# Finding the biaxial strain in the (001) plane that gives HfSnTe2S2 (Imma) a set in-plane stress

The biaxial strain in the (001) plane is sought at which the in-plane stress of HfSnTe2S2 (Imma) comes to -1.71 GPa (tolerance 0.20 GPa). Method: PET-MAD-S 1.6 in UPET. Runs can be made at -2.4, -1.2, +1.2 and +2.4 % only.

The first run, at +1.2 %, gives 0.71 GPa. Value too high. Since more stretching needs more tensile stress, next: -2.4 %, giving -1.80 GPa. The result is close enough to -1.71 GPa, so the search is complete after two runs.